**Worked example: the biaxial strain in the (110) plane at which AlP (zinc blende) reaches a given strain normal to the plane**

We wish to know the biaxial strain in the (110) plane at which the strain normal to the plane of AlP (zinc blende) comes to -0.7 %, give or take 0.1 %. Calculations with PET-OMAD-S, carried out in UPET, will settle the question. Only the settings -1.6, -0.8, +0.8 and +1.6 % can be computed. Intermediate values are not available.

At -1.6 % the calculation gives 1.2 %.

As the current value is too high and a crystal that is stretched in a plane usually gets thinner across it, the search moves to -0.8 %. This gives 0.6 %.

A straight line through the last two runs reaches the target at about +0.93 %. The nearest available setting is +0.8 %, which gives -0.5 %.

The direction was correct but the distance too small, so +1.6 % comes next, giving -1.0 %.

The target of -0.7 % lies between the results for +0.8 % and +1.6 %, which are neighbouring settings, but neither result is within the tolerance. The closer of the two is +0.8 %, with -0.5 %. A straight line between the two results reaches the target at about +1.12 %.